### Crystals of space group Fd-3m that contain oxygen screened for a given mean nearest-neighbour distance

The task was to find which of 10 crystals of space group Fd-3m that contain oxygen had a mean nearest-neighbour distance of 2.10 Å, within 0.01 Å. The mean nearest-neighbour distance was calculated with rigid-ion Morse in LAMMPS for one candidate at a time. Before the search, the mean atomic mass of every candidate was already known. The values are listed here.

```
candidate  mean atomic mass (u)
TiO2                       26.6
Sc2Sn2O7                   39.9
CaMgO2                     24.1
MgZnO2                     30.4
Al2Si2O7                   20.2
Sc2Ti2O7                   27.1
SiO2                       20.0
Sc2Si2O7                   23.5
Sc2Ge2O7                   31.6
Gd2Sn2O7                   60.4
```

The choice of the next candidate followed earlier results for crystals of space group Fd-3m that contain oxygen, in which a higher mean atomic mass was mostly accompanied by a larger mean nearest-neighbour distance.

We started with Sc2Ti2O7, which gave 1.98 Å. Since the value was too low, the next candidate had a higher mean atomic mass. This was Sc2Ge2O7, with a mean atomic mass of 31.6 u, and it gave 1.93 Å. With Sc2Ge2O7, the result moved away from the target although the rule of thumb suggested otherwise, so the mean atomic mass was not the only factor at work. The search continued. Because the last result was too low, Sc2Sn2O7, with a higher mean atomic mass of 39.9 u, was calculated next and gave 2.06 Å. With the result too low, we chose Gd2Sn2O7, whose mean atomic mass of 60.4 u was higher. Its calculation gave 2.10 Å. This was the crystal in question, found after four runs.